Among 10 crystals of space group P6_3/mmc that contain silver, we look for one with a volume per atom of 20.18 Å³ within 0.60 Å³. PET-OMat-S calculations in UPET handle one candidate after the other.

Each candidate comes with a known mean atomic mass, listed below.

```
candidate  mean atomic mass (u)
GdAgPb                      157
InAgO2                       64
CdAg2                       109
InNiAg                       94
BaAgAs                      107
MnAgO2                       49
AlAgO2                       42
Ba3AgN                      107
MgAg3                        87
GaAgO2                       52
```

The search draws on a trend from earlier results: crystals of space group P6_3/mmc that contain silver with a higher mean atomic mass mostly have a larger volume per atom.

InNiAg comes first and gives a volume per atom of 16.91 Å³. That is too low, so the next candidate has a higher mean atomic mass: CdAg2, at 109 u. It gives 20.17 Å³. This crystal reaches the target of 20.18 Å³ within the tolerance, and the search stops.